The aim here is to find the share of Co replaced by Pd for which FeCo5 (Cm) has a volume per atom of 11.3 Å³, within 0.2 Å³, using PBEsol calculations in VASP. Runs are limited to 0, 20, 60, 80 and 100 %, and no intermediate settings are available.

The initial calculation at 80 % yields 13.5 Å³. The value exceeds the target. Since one run alone does not indicate the direction, we try 20 % next and obtain 11.3 Å³. The target value is thus reached within the tolerance, and the search ends at this point.